Goal: find the share of Ba replaced by Sr that brings the mean nearest-neighbour distance of BaZrO3 (cubic perovskite) to 2.261 Å within 0.001 Å, using SevenNet-0+D3(BJ) calculations in SevenNet 0.13.0. I can run the calculation at 0, 25, 50, 75 and 100 % and at no other setting.

At 25 % the result is 2.283 Å.

The result lies above the target. To see which way the value moves, I made a second run at 50 %. It comes out at 2.274 Å.

The straight line through the last two results meets the target at about 86 %. At 75 %, the closest setting, the result is 2.267 Å.

A linear estimate from the last two points puts the target near 96 %. I ran the closest setting, 100 %, and got 2.261 Å.

This value is acceptable, and I stopped the search.